**MgO (rock salt): biaxial strain in the (001) plane for a specified volume per atom**

This search finds the biaxial strain in the (001) plane for which MgO (rock salt) reaches a volume per atom of 9.187 Å³, with a tolerance of 0.020 Å³. Runs use r2SCAN in VASP 6.6.1. Permitted settings for the runs are -1.6, -0.8, 0, +0.8 and +1.6 %. Intermediate values are not available.

At 0 %, the result is 9.227 Å³. The current value is too high, and stretching a crystal usually gives it more volume. The search therefore moves to -1.6 %. The result there is 9.025 Å³.

Next is -0.8 %, between -1.6 % and 0 %, which bracket the target. It gives 9.125 Å³. Look at -0.8 % and 0 %. No other setting lies between them. The target of 9.187 Å³ falls between their results. But both results miss the tolerance. So the search ends with 0 % as the closest, at 9.227 Å³. Drawing a straight line between the two results gives about -0.31 %.